This search looks for the biaxial strain in the (10-10) plane that gives Si3Ge (P3m1) a minimum optical phonon frequency of 85.53 cm⁻¹ ± 0.90 cm⁻¹. The runs are made with LDA in GPAW. Runs are possible only at -2, -1, 0, +1 and +2 %.

At 0 %, the first calculation gives 81.57 cm⁻¹. The result is too low, and one run cannot show the direction. So the next run is at +1 %, which gives 84.99 cm⁻¹. The result is close enough to the target. No further runs are needed.